Controlling the maximum zone-centre phonon frequency without LO shift of AuSb2 (Pa-3) through the pressure

A search was made for the pressure at which the maximum zone-centre phonon frequency without LO shift of AuSb2 (Pa-3) equals 175.6 cm⁻¹ to within 1.0 cm⁻¹, using PBEsol as implemented in VASP. Only the settings 0, 2, 4 and 8 GPa can be examined, as the runs are restricted to these values.

At 0 GPa, the initial run yields 159.9 cm⁻¹.

With the first run placed at one end of the range of settings and its result too low, the remaining candidates all lay on one side, and the following run, at 4 GPa, gave 175.8 cm⁻¹.

This lies within the tolerance, and the search ended there.

Exactly 175.6 cm⁻¹ would correspond, by interpolation between the runs, to roughly 3.95 GPa.